Re (P6_3/mmc) and the strain along [0001] under uniaxial stress needed for a target volume per atom

To find where the volume per atom of Re (P6_3/mmc) comes to 15.17 Å³, within 0.01 Å³, we vary the strain along [0001] under uniaxial stress and calculate each setting with PBE in VASP. Only the settings 0, +1, +2 and +3 % are available for calculation.

A first calculation at 0 % yields 14.93 Å³.

The value so far is too low. Since stretching a crystal usually gives it more volume, the next run moves to +1 %, which gives 15.00 Å³.

Fitting a straight line to the last two runs, we expect the target at about +3.4 %. The run at +3 %, the nearest setting, returns 15.17 Å³.

The value falls inside the tolerance around the target, which ends the search after three runs.